Finding the shear strain between [11-20] and [1-100] that gives a target band gap for Li8ZrO6 (R-3)

Target: band gap of Li8ZrO6 (R-3) equal to 4.906 eV within 0.006 eV, varying shear strain between [11-20] and [1-100]. Method PBEsol, code VASP 6.6.1. There are no runs outside 0, +1.8, +3.6 and +5.4 %, so intermediate settings cannot be checked.

A first run at 0 % yields 4.963 eV.

Too high at the extreme setting means the remaining settings are all on one side. The next run uses +1.8 % and returns 4.940 eV.

The change was in the right direction but too small. A run at +5.4 % gives 4.849 eV.

The last two runs, joined by a straight line, reach the target at roughly +3.1 %. At +3.6 %, the nearest possible setting, the result is 4.906 eV.

That is close enough to 4.906 eV to be within the tolerance, so no further runs are needed.